We set out to find which share of V replaced by Zn gives ZrV2 (cubic Laves) a density of 6.645 g/cm³, within 0.040 g/cm³, by calculating with PBE in VASP 6.6.1. The calculations can only be run at a fixed set of settings, however: 0, 25, 50, 75 and 100 %.

At 100 %, the starting point, the result is 7.273 g/cm³. The search began at an extreme setting, and the result came out too high. That leaves settings on one side only. Trying 75 % next gives 6.989 g/cm³. If the last two results are joined by a straight line, the target lies at about 45 %. The nearest setting available, 50 %, gives 6.814 g/cm³. A straight line through the last two runs reaches the target at about 26 %. The nearest available setting is 25 %, which gives 6.636 g/cm³. Close enough to the target of 6.645 g/cm³, that result ends the search.

Here, for completeness, are all the calculations in the order they were done.

```
share replaced (%)  density (g/cm³)
100                           7.273
75                            6.989
50                            6.814
25                            6.636
```